### Search among crystals of two elements for a target Young's modulus

This report tracks a search among 11 crystals of two elements for a Young's modulus of 294 GPa within 10 GPa, using PBEsol in the unnamed code, one candidate per run.

Earlier calculations have already provided the volume per atom of every candidate:

\begin{tabular}{lrr}
\hline
candidate & structure & volume per atom (Å³) \\
\hline
LuAl3 & Cu3Au type & 17.79 \\
Nb8Au & I4/mmm & 17.47 \\
MoP2 & C2/m & 14.29 \\
MgAg2 & cubic Laves & 18.83 \\
La2Se3 & P-3m1 & 28.82 \\
IrP3 & Im-3 & 16.06 \\
HfO2 & Pca2\_1 & 11.02 \\
SiGe3 & P-4m2 & 22.01 \\
ZnPt3 & Cu3Au type & 14.55 \\
YAu & CsCl type & 22.36 \\
ZrV2 & cubic Laves & 15.92 \\
\hline
\end{tabular}

Earlier results show that for crystals of two elements the volume per atom and the Young's modulus mostly move in opposite directions: a larger volume per atom, a lower Young's modulus. The choice follows this rule. The first candidate is LuAl3, with a Young's modulus of 166 GPa. This is too low, so next is a crystal with a smaller volume per atom: HfO2, with 11.02 Å³. It gives 292 GPa. This crystal is therefore the one looked for. Search complete after two runs.